The biaxial strain in the (0001) plane is varied until the volume per atom of Zr2SnC (P6_3/mmc) comes to 18.290 Å³, within 0.030 Å³. The runs use SevenNet-0 in SevenNet. The available settings are -1.5, -0.75, 0, +0.75 and +1.5 %, and no others can be run.

Starting at -0.75 %, the calculation gives 18.140 Å³.

The current result is too low, and stretching a crystal usually gives it more volume. The search therefore continues with +0.75 %, which gives 18.405 Å³.

A straight line through the last two points crosses the target at about +0.10 %. Of the available settings, 0 % is nearest. It gives 18.275 Å³.

This is within the tolerance. The search is complete.